The search covers 12 crystals of space group R-3m, with the aim of finding a density of 5.9 g/cm³ (tolerance 0.2 g/cm³). Candidates were calculated one after another with PET-MAD-S 1.6 in UPET.

Each candidate is listed below with its mean atomic mass, which was available before the search.

\begin{tabular}{lr}
\hline
candidate & mean atomic mass (u) \\
\hline
InAgSe2 & 95 \\
Zn6AsP3 & 56 \\
ZrTi3N4 & 36 \\
LuGaN2 & 68 \\
Zr4HfSe10 & 89 \\
GaInSb2 & 107 \\
NaTlF4 & 51 \\
Hf3SnS8 & 76 \\
ScVC2 & 30 \\
NaLuSe2 & 89 \\
Zr4WSi5 & 69 \\
ZrHf3C4 & 84 \\
\hline
\end{tabular}

Among crystals of space group R-3m, a higher mean atomic mass has mostly gone with a higher density in earlier results, and the selection was made accordingly.

First, InAgSe2 was calculated. The result is 7.0 g/cm³. The result is too high. The next candidate, ZrHf3C4, has a lower mean atomic mass (84 u) and gives 11.1 g/cm³. Contrary to the expected trend, the result for ZrHf3C4 is further from the target. The mean atomic mass is therefore not all that counts. Further candidates were calculated. Since the value exceeds the target, ScVC2 was taken next because of its lower mean atomic mass of 30 u. The result is 4.7 g/cm³. A straight line through the last two points reaches the target at a mean atomic mass of about 40 u. Among the candidates not yet calculated, ZrTi3N4 (36 u) is closest and yields 5.9 g/cm³. This crystal is the one sought, and the search ends after four runs.